The strain along [11-20] under uniaxial stress is sought at which La2O3 (P-3m1) has a uniaxial stress of 0.789 GPa within 0.200 GPa. Each run is a PBEsol calculation in Quantum ESPRESSO. The choice of setting is restricted to -2, -1, +1 and +2 %.

The first run, at −1 %, gives −0.936 GPa. So far the value is too low, and more stretching needs more tensile stress. This points to +1 %, which gives 0.928 GPa. The target 0.789 GPa is met within the tolerance, which ends the search after two runs. Exactly 0.789 GPa lies at about +0.85 %, by interpolation between runs.